**How to tune the volume per atom of Cu2GeSe3 (Imm2) through the biaxial strain in the (010) plane**

Here we search for the biaxial strain in the (010) plane that gives Cu2GeSe3 (Imm2) a volume per atom of 22.52 Å³, to within 0.03 Å³. The calculations are done with PET-OMat-S, using UPET. The settings available to us are limited to -1, -0.5, 0, +0.5 and +1 %, so the search has to stay within these values.

The first run, at 0 %, gives 22.32 Å³. Let us use what we know from physics. The current value is too low, and stretching a crystal usually gives it more volume. That points us toward +1 %, and the calculation gives 22.58 Å³. Since the target is between what we found at 0 % and at +1 %, we next run at +0.5 %, which sits between these settings. The result is 22.45 Å³. Here no available setting gives the target. The neighbouring settings +0.5 % and +1 % give results on either side of 22.52 Å³, yet both fall outside the tolerance. The nearest result comes from +1 %, which gives 22.58 Å³. If we draw a straight line between the two results, it meets the target at about +0.77 %.